The question addressed is at which strain along [001] under uniaxial stress the minimum direct gap of Ba2ZrTiO6 (P4/mmm) reaches 2.24 eV, within 0.01 eV. This is answered by PBE calculations in CP2K 2026.2. Before the values were calculated, the structures were relaxed with r2SCAN. The choice of setting is confined to -1, 0, +1 and +2 %, as runs cannot be performed anywhere else.

A first run was made at 0 %, giving 2.32 eV.

A second run at +1 % was needed, because the value was too high and one run alone gives no direction. It yielded 2.27 eV.

Drawing a straight line through the last two results gives about +1.6 % for the target. At +2 %, the nearest setting available, 2.24 eV was found.

The result lies within the tolerance of the target, and no further runs are made. In total, three runs were required.